The question is which of 10 crystals of space group C2/m has a shear modulus of 30.59 GPa, within 4.00 GPa. The shear modulus is calculated for one candidate at a time with SevenNet-l3i5+D3(BJ) in SevenNet.

For each candidate we already have the volume per atom from earlier calculations:

| candidate | volume per atom (Å³) |
|---|---|
| ScAlCu2O4 | 11.345 |
| YSc2In3N6 | 12.579 |
| Cd3Bi2S2Cl8 | 26.229 |
| ZrHf2S6 | 21.793 |
| Zr2HfSe6 | 24.662 |
| MgZnH4O4 | 8.035 |
| YSc4N5 | 11.890 |
| Li2YBiS4 | 20.035 |
| Hf2SnS6 | 21.878 |
| Sc4InN5 | 11.519 |

Earlier results show that, for crystals of space group C2/m, those with a larger volume per atom mostly have a lower shear modulus. The choice of candidates follows this. For the first calculation I took YSc4N5. The result is 135.60 GPa. This is too high. Going to a larger volume per atom leads to Cd3Bi2S2Cl8, at 26.229 Å³, which gives 10.44 GPa. A linear estimate based on the last two results points to a volume per atom of around 23.921 Å³. I took Zr2HfSe6, whose volume per atom of 24.662 Å³ is closest, and got 21.01 GPa. A straight line through the last two results puts the target at a volume per atom of about 23.242 Å³. Of the remaining candidates, Hf2SnS6 is closest, at 21.878 Å³, and it gives 25.77 GPa. From a straight line through the two most recent results, the target should sit at a volume per atom of about 19.059 Å³. The best match left is Li2YBiS4 at 20.035 Å³, giving 26.98 GPa. That is within tolerance, so this crystal is the answer to the search.